### Matching a set change in volume per atom within point defects in crystals that contain molybdenum

Using r2SCAN+D3(BJ) in GPAW, the change in volume per atom is calculated candidate by candidate until one of the 11 point defects in crystals that contain molybdenum comes within 0.100 % of −0.846 %.

The table below lists the distance to the site's neighbours of each candidate, taken from earlier calculations.

```
candidate	crystal structure	defect	mean distance to neighbours (Å)
NbW2MoS8	Cm	12.5% P	2.407
Mo2Se3S	P3m1	16.7% As	2.539
TaMoSe3S	P3m1	16.7% P	2.443
Mo2TeS3	P3m1	Re-doped, cell of 24 atoms	2.389
MoTeSe	Pmn2_1	25% As	2.523
TiMoSe4	P-6m2	25% Nb	2.564
MoSeS	P-3m1	Te-doped, cell of 36 atoms	2.681
TaMoSe2S2	P-6m2	Cl-doped, cell of 24 atoms	2.580
MoSe2	P6_3/mmc	Re-doped, cell of 24 atoms	2.503
MoSnS4	P-6m2	25% Cl	2.790
Mo4Se7S	R3m	I-doped, cell of 24 atoms	2.815
```

The choice of candidates follows a pattern seen in earlier results for point defects in crystals that contain molybdenum: a larger distance to the site's neighbours mostly comes with a larger change in volume per atom.

Starting with MoTeSe with 25% As, the calculation gives −5.143 %.

That is too low, so a crystal with a larger distance to the site's neighbours comes next: I-doped Mo4Se7S, with 2.815 Å. It gives 2.408 %.

Drawing a straight line through the last two points, the target lies near a distance to the site's neighbours of 2.689 Å. The closest candidate left is Te-doped MoSeS, at 2.681 Å, with a result of 1.078 %.

That is too high, so a crystal with a smaller distance to the site's neighbours comes next: TiMoSe4 with 25% Nb, with 2.564 Å. It gives 0.175 %.

Too high. The search turns to Mo2Se3S with 16.7% As, whose distance to the site's neighbours of 2.539 Å is smaller, and finds −0.889 %.

That makes it the crystal sought, and the search stops after five runs.